Calculations with PBEsol in VASP 6.6.1 show at which pressure the volume per atom of Mg2SiGeN4 (Pc) comes to 10.90 Å³, within 0.03 Å³. We can compute results at 0, 2.5, 5 and 10 GPa, and at no other setting.

First, a run at 0 GPa. It gives 11.20 Å³. The current result is too high. Because pressure lowers the volume per atom, the search turned to 5 GPa, which gave 10.89 Å³. This is within the tolerance, and the search ends. Between the runs, the value should equal 10.90 Å³ at about 4.84 GPa.